### Which pressure gives Be2C (Fm-3m) the wanted minimum direct gap

The target is a minimum direct gap of 4.27 eV for Be2C (Fm-3m), with a tolerance of 0.02 eV. The setting varied is pressure. Each run is a PBEsol calculation in the unnamed code. The settings that can be computed are -2, 0, 1.8, 4.2, 9, 18, 30, 45 and 60 GPa.

Starting at -2 GPa gives a value of 4.11 eV. An extreme setting was tried first. The value it gave was too low. Only one direction is left open. With 4.2 GPa, the value is 4.16 eV. A linear estimate from the last two runs puts the target near 17.8 GPa. The run is made at 18 GPa, the closest available setting. The result is 4.26 eV. The result meets the target within the tolerance. No further runs are needed.